At which share of Al replaced by In does the mean nearest-neighbour distance of AlF3 (ReO3 type) reach 1.80 Å, to within 0.01 Å? Calculations with PET-MAD-S 1.6 in UPET can answer that. Here the choice is restricted: a run can be set up at 0, 33.3, 66.7 and 100 %, but nowhere else.

At 66.7 %, the starting point, the result is 1.91 Å. The value is above the target. With a single point the direction is unclear, so the next run is at 100 %, giving 2.07 Å.

A linear estimate puts the target at about 44 %. With 33.3 % as the closest available setting, the calculation returns 1.82 Å. That was a move in the right direction, only too short. A run further on, at 0 %, yields 1.80 Å. Close enough: the search is complete.